Question: at what biaxial strain in the (001) plane does the maximum zone-centre phonon frequency without LO shift of Mg2Si (antifluorite) reach 291.1 cm⁻¹, within 1.0 cm⁻¹? I answered this with r2SCAN calculations in GPAW 26.7.0. There are no runs outside -2.25, -1.5, -0.75 and 0 %, so intermediate settings cannot be checked.

Starting at 0 % gives 284.9 cm⁻¹. Result of the first run is too low, and it was taken at the outermost setting. The search therefore continues on the only side left, with −0.75 %, giving 291.4 cm⁻¹.

That is close enough to 291.1 cm⁻¹ to be within the tolerance, so no further runs are needed. Interpolated between the runs, 291.1 cm⁻¹ exactly corresponds to about −0.715 %.